The density of AlBPN (R3m) as a function of biaxial strain in the (0001) plane

The aim was to find the biaxial strain in the (0001) plane at which the density of AlBPN (R3m) came to 2.950 g/cm³, within 0.006 g/cm³. The runs used SevenNet-l3i5 in SevenNet. Only a fixed set of settings was available for the simulations: -1, 0, +1 and +2 %.

The first run, at 0 %, gave 2.996 g/cm³. With the current value too high, the search drew on a basic fact: stretching a crystal usually lowers its density. Following it, the next run was made at +2 % and gave 2.909 g/cm³. The last two runs, joined by a straight line, pointed to roughly +1.1 %. At +1 %, the closest setting on offer, the result was 2.953 g/cm³. The value was within the tolerance of the target, which ended the search after three runs.